A search over pressure for the wanted mean nearest-neighbour distance of Ta5NbN6 (R3)

Take Ta5NbN6 (R3). We change its pressure until the mean nearest-neighbour distance is 1.9641 Å, within 0.0010 Å. The calculations are PBEsol, done in VASP 6.6.1. The catch is that runs exist for 0, 3, 6, 9 and 12 GPa and for nothing in between.

Start with 0 GPa. The value comes out at 1.9698 Å. Right now we are too high. From physics, pressure usually brings the atoms closer together. So the next run should use 3 GPa. That run gives 1.9638 Å. That result falls inside the tolerance. The search ends here, with two runs in total. If we interpolate between the runs, we get about 2.85 GPa for exactly 1.9641 Å.